Task: find the share of N replaced by O that gives InAlN2 (Cm) a lattice parameter b of 3.3046 Å, within 0.0009 Å. The answer comes from PBEsol calculations done in VASP. Only 0, 6.25, 12.5 and 25 % are possible as settings for the runs.

The first setting is 0 %, and it gives 3.3069 Å. The first run used a setting at one end of the range, and its result was too high. Only settings on one side of it remain. The next run uses 6.25 % and gives 3.3041 Å. This result is close enough to the target, so no further run is needed. Interpolated between the runs, 3.3046 Å itself lies at about 5.13 %.